Finding the biaxial strain in the (100) plane that gives K4AgAuBi2 (C2/m) a chosen in-plane stress

Which biaxial strain in the (100) plane yields an in-plane stress of −0.15 GPa (within 0.03 GPa) for K4AgAuBi2 (C2/m)? We answer with r2SCAN calculations in VASP. The set of possible settings consists of -1, -0.5, +0.5 and +1 % and nothing in between.

We start at +0.5 % and obtain 0.12 GPa. The current result is too high. We use the fact that more stretching needs more tensile stress and choose −1 % as the next setting. This run gives −0.27 GPa. A straight line through the last two runs reaches the target at about −0.54 %. The nearest available setting, −0.5 %, gives −0.13 GPa. That is close enough to the target −0.15 GPa, and the search ends. It takes three runs in total.